Goal: one of 10 crystals that contain aluminium with a minimum direct gap of 1.0 eV, within 0.1 eV. Candidates are calculated singly with LDA in ABINIT. The geometries come from a prior relaxation carried out with PBEsol.

I start from the known mean atomic mass of the candidates, listed here.

```
candidate	structure	mean atomic mass (u)
BaZrAl2O6	I-42m	37.85
Al5GaN6	P31m	24.06
GaAlN2	I-42d	31.18
AlSb	wurtzite	74.37
Ba2AlSbO6	Fm-3m	51.94
ScAl7N8	P3m1	21.62
Al2GaAsP2	P3m1	43.43
AlPO4	P3_121	20.33
Al2GaN3	P-3m1	27.62
Al7InN8	P3m1	25.98
```

Earlier results for crystals that contain aluminium show that those with a higher mean atomic mass mostly have a smaller value of minimum direct gap. I use this to choose the next candidate.

My first run is for ScAl7N8, and the result is 3.0 eV.

The result is above the target. Next is Al2GaAsP2, with a higher mean atomic mass of 43.43 u, which gives 1.5 eV.

A straight line through the last two results puts the target at a mean atomic mass of about 50.70 u. Of the candidates left, Ba2AlSbO6 comes nearest, with 51.94 u, and it gives 1.5 eV.

Above the target. A crystal with a higher mean atomic mass comes next, AlSb with 74.37 u, giving 0.9 eV.

This crystal meets the target, and I end the search.